We determine, with r2SCAN calculations in VASP 6.6.1, the strain along [11-20] under uniaxial stress that brings the minimum direct gap of Al2Ga2BP5 (R3m) to 0.95 eV within 0.01 eV. All calculations start from structures relaxed with PBE. Calculations are available only at -4.5, -3, -1.5 and 0 %.

The first run, at 0 %, gives 1.00 eV.

With the extreme setting already giving too high a value, only settings in one direction are left to test. Next is -3 %, with a result of 0.88 eV.

From a linear estimate through the last two points, the target lies at about -1.3 %. The run at the nearest available setting, -1.5 %, gives 0.95 eV.

The result lies within the tolerance, so the search stops here.

The complete sequence of runs described above is given in the following table.

| strain (%) | minimum direct gap (eV) |
|---|---|
| 0 | 1.00 |
| -3 | 0.88 |
| -1.5 | 0.95 |